**Tuning the strain normal to the plane of HfTi3NbN5 (R3m) through the biaxial strain in the (0001) plane**

The strain normal to the plane of HfTi3NbN5 (R3m) should come to 0.65 %, within 0.10 %. I searched for the biaxial strain in the (0001) plane that does this, using SevenNet-0 in SevenNet. Keep in mind that the settings are limited to -1, -0.5, +0.5 and +1 %.

First I tried −1 %. The result was 1.35 %.

The value so far is too high. We know that a crystal that is stretched in a plane usually gets thinner across it. So I tried −0.5 % next. It gives 0.69 %. This lies within the tolerance of the target. The search took two runs.